### Adjustment of the ionisation energy of C (P6_3/mmc) by variation of thickness of a hydrogen-capped film with (0001) faces

At which thickness of a hydrogen-capped film with (0001) faces does C (P6_3/mmc) attain an ionisation energy of 3.16 eV, within 0.02 eV? The question was addressed by a series of PBEsol calculations in GPAW 26.7.0. No settings other than 6.2, 8.3, 10.4 and 12.5 Å are accessible in the calculations.

Starting at 10.4 Å gave 3.23 eV. Being above the target, this value calls for a second run to show which way to go. At 6.2 Å, 3.51 eV was obtained. This moved away from the target. The direction was therefore reversed, and 12.5 Å gave 3.16 eV. This lies within the tolerance, and the search was completed.